For HfTaN2 (P-6m2), the pressure is sought at which the volume per atom equals 10.78 Å³ to within 0.01 Å³. The calculations employ PBEsol and were run in VASP 6.6.1. It should be noted that results can be obtained only at 0, 2, 4, 6 and 8 GPa.

The initial run was made at 0 GPa and produced 10.85 Å³.

Because pressure lowers the volume per atom, a value that is too high indicates which side of the range to pursue. The run at 2 GPa was chosen on that basis and yields 10.78 Å³.

This lies within the tolerance of the target, and the search is concluded after two runs.